We search 11 crystals of space group P1 for one with a Young's modulus of 300.72 GPa, within 7.00 GPa. One candidate at a time is calculated with PET-MAD-S 1.6 in UPET. Before choosing, we collect what is already known. Earlier calculations provide the volume per atom for each candidate:

```
candidate       volume per atom (Å³)
Al2Ga3InAs4P2                  22.85
Zn2Si2SbAsP2                   21.48
Zn2Pb2SbAsP2                   26.56
Zr3WO8                         11.36
Zn2Sn2SbAsP2                   25.27
Zn2Ge2SbAsP2                   22.50
Hg2GeSnBi3P                    32.76
Zn4Cd8Te4Se3S5                 27.14
ScAlCu2SeS3                    20.29
Ga2InSb3As2P4                  24.76
MgZn3Si4N8                     10.36
```

The choice is guided by earlier results for crystals of space group P1. In these, the crystals with a larger volume per atom mostly have a lower Young's modulus. The first candidate is Zr3WO8. Its Young's modulus comes out as 234.73 GPa. The value is short of the target, so a crystal with a smaller volume per atom comes next. For MgZn3Si4N8, with 10.36 Å³, the result is 296.75 GPa. The value is within the tolerance. This crystal is therefore the one sought, and the search ends after two runs.